### Picking out one of the films that contain zirconium by its density of states near the Fermi level

The task here is to pick out, from 12 films that contain zirconium, one with a density of states near the Fermi level of 0.253 states/eV per atom to within 0.040 states/eV per atom. The density of states near the Fermi level is calculated one crystal after another, using PBEsol in VASP 6.6.1. For each candidate, the mean nearest-neighbour distance from earlier calculations is as follows.

```
candidate	crystal structure	film	mean nearest-neighbour distance (Å)
Sc2Zr3(0001)	–	13 Å, Sc at the surface	3.09
ZrCuSi2(100)	P4/nmm	3.7 Å	2.36
ZrTa2C3(001)	I4/mmm	6.8 Å	2.19
ZrWTe8(100)	P422	19.4 Å	2.84
ZrTiSi2(010)	P2_1/m	3.7 Å	2.52
ZrNi4As2(001)	P4_2/mnm	9.3 Å	2.37
ZrAs(11-20)	P6_3/mmc	5.7 Å	2.59
ZrHfC2(001)	–	9 Å, Hf at the surface	2.27
Zr2GaBi(010)	Amm2	3.9 Å	2.78
ZrTaC2(110)	P4/mmm	9.1 Å	2.20
ZrTiSi4(110)	F222	8.5 Å	2.54
ZrHf2C3(001)	Immm	4.9 Å	2.26
```

Past results on films that contain zirconium point one way. A larger mean nearest-neighbour distance usually comes with a higher density of states near the Fermi level, and that helps decide what to try.

Starting with ZrTiSi2(010), the calculated density of states near the Fermi level is 0.729 states/eV per atom.

The result is above the target, so the next candidate should have a smaller mean nearest-neighbour distance. ZrTa2C3(001) has 2.19 Å and comes out at 0.252 states/eV per atom.

That matches the target of 0.253 states/eV per atom, and the search is done after two runs.